**Selecting from crystals of space group Cccm by band gap**

The search covers 10 crystals of space group Cccm and looks for a band gap of 2.256 eV ± 0.090 eV. Each candidate gets its own r2SCAN calculation in VASP. Earlier calculations give the volume per atom of each candidate:

| candidate | volume per atom (Å³) |
|---|---|
| BeS2 | 20.93 |
| Ga2PbTe4 | 32.77 |
| Sc2GeS4 | 20.74 |
| Mo | 16.08 |
| HfCoNiSi2 | 13.16 |
| ZrHfTi2N4 | 10.72 |
| SrAl2Se4 | 27.11 |
| W | 16.39 |
| HfNiRuSi2 | 14.33 |
| Y2ScInN4 | 13.40 |

The choice follows a trend seen in earlier results for crystals of space group Cccm. Those with a larger volume per atom mostly have a larger band gap. The first candidate is HfNiRuSi2, with a band gap of 0.000 eV. The result falls short of the target. We move to a larger volume per atom and pick SrAl2Se4 (27.11 Å³), which gives 3.684 eV. The last two results, joined by a straight line, call for a volume per atom near 22.16 Å³. Among the candidates left, BeS2 at 20.93 Å³ comes nearest and gives 1.429 eV. After three runs, no candidate remains in the expected range. Judging by the results and the rule behind the search, the wanted crystal should have a volume per atom between 20.93 Å³ and 27.11 Å³. No untried crystal lies there. The closest result comes from BeS2, with 1.429 eV.